Selection among crystals that contain gallium by volume per atom

Problem: from 11 crystals that contain gallium, find a crystal with a volume per atom of 13.42 Å³ (tolerance 0.60 Å³). The volume per atom is computed with SevenNet-0 in SevenNet for one candidate at a time. For all candidates the mean atomic mass is known in advance:

| candidate | mean atomic mass (u) |
|---|---|
| Zr6Ga2Co (P-62m) | 82.86 |
| Al2GaInN4 (R3m) | 36.82 |
| Ga3SbAs2 (Imm2) | 80.13 |
| Ga2SbAs (P3m1) | 84.03 |
| Ga2Cu (CdI2 type) | 67.66 |
| Ga2InN3 (Cmc2_1) | 49.38 |
| GaBiO4 (P3_121) | 57.12 |
| GaInSb2 (P-4m2) | 107.02 |
| Ga2In2As3P (Cm) | 78.10 |
| GaFe2N3 (Imm2) | 37.24 |
| Ga2AsP (F-43m) | 61.34 |

Earlier results for crystals that contain gallium show that those with a higher mean atomic mass mostly have a larger volume per atom. This guides the choice of candidates.

We start with Zr6Ga2Co, which gives 20.07 Å³. The value is too high. Moving to a lower mean atomic mass, we calculate Ga2AsP, whose mean atomic mass is 61.34 u, and obtain 22.21 Å³. With Ga2AsP, the value went in the wrong direction. The mean atomic mass evidently does not decide the result on its own, and the search goes on. A candidate with a lower mean atomic mass should bring the value down. The next one is Al2GaInN4, whose mean atomic mass is 36.82 u, and it gives 12.18 Å³. Linear estimate from the last two results: the target should lie at a mean atomic mass near 39.85 u. The closest remaining candidate is GaFe2N3, with 37.24 u. Its result is 10.38 Å³. The rule of thumb fails for GaFe2N3, whose result moved away from the target. The mean atomic mass is a guide, not a complete description, and further candidates are needed. A candidate with a higher mean atomic mass should bring the value up. The next one is Ga2InN3, whose mean atomic mass is 49.38 u, and it gives 13.00 Å³. Since this value is within the tolerance of the target, the crystal is the one sought, found after five runs.